Finding a crystal with a set mean nearest-neighbour distance among crystals that contain calcium

Out of 12 crystals that contain calcium, we want the one with a mean nearest-neighbour distance of 2.89 Å within 0.03 Å. The mean nearest-neighbour distance comes from PET-OMAD-S calculations in UPET, done candidate by candidate.

Below is the mean atomic mass of each candidate, known before the search starts.

| candidate | mean atomic mass (u) |
|---|---|
| CaSi2 (P4_332) | 32.08 |
| Sr2CaMgCu4Sb4 (C2/m) | 81.74 |
| Ca2TiSnO6 (Pmm2) | 34.27 |
| Sr2CaO3 (P-3m1) | 43.89 |
| CaP3 (C2/m) | 33.25 |
| Ca4SeS3 (Pm-3m) | 41.93 |
| SrCaF4 (P4/mmm) | 33.95 |
| CaLaCd2 (Heusler) | 100.95 |
| CaPd2P2 (Fmmm) | 62.97 |
| Ca2HN (P-3m1) | 23.79 |
| CaMg2N2 (P-3m1) | 23.34 |
| CaMgC4 (Cmmm) | 18.74 |

Among crystals that contain calcium, a higher mean atomic mass mostly goes with a larger mean nearest-neighbour distance, according to earlier results. This tells us where to look first.

1. The first candidate is Ca2TiSnO6. Its mean nearest-neighbour distance comes out as 2.01 Å.
2. Below target, so we go to CaLaCd2, whose mean atomic mass is higher at 100.95 u. Result: 3.32 Å.
3. From the two latest results, a straight line gives a mean atomic mass of roughly 79.06 u. Among those left, Sr2CaMgCu4Sb4 is nearest with 81.74 u, and its result is 2.75 Å.

No crystal was found in this search. The rule we followed, read together with the values calculated so far, puts the mean atomic mass of the wanted crystal between 81.74 u and 100.95 u. We have no untried candidate in that interval, so the search stops. Of everything computed, Sr2CaMgCu4Sb4 came nearest, with 2.75 Å.